At which thickness of a film with (111) faces does the minimum direct gap of Cs2GeCl6 (Fm-3m) come to 2.939 eV, within 0.020 eV? This was answered with LAK calculations in VASP. All structures were taken from prior relaxations with LDA. Runs were possible only at 5.7, 11.4, 17.1 and 22.8 Å.

Run 1 was made at 22.8 Å and gave 2.807 eV. The search opened at an extreme setting. The value there was under the target, so the next run moved inward to 11.4 Å, which yielded 2.952 eV. That met the target of 2.939 eV within the tolerance, which closed the search.